Goal: a minimum direct gap of 1.485 eV for ScB7N8 (Cm), within 0.030 eV, by adjusting the strain along [010] under uniaxial stress. All runs use PBE+D3(BJ) in VASP 6.6.1. Only the following settings can be used for a run: 0, +1, +2 and +3 %.

The run at +1 % comes first and gives 1.293 eV. This is too low. To learn which way to move, I run a second point at +3 %, which gives 1.702 eV.

Drawing a straight line through the last two points, I expect the target at about +1.9 %. The run at +2 %, the nearest setting, gives 1.502 eV. With that, the target is met and no further runs are needed.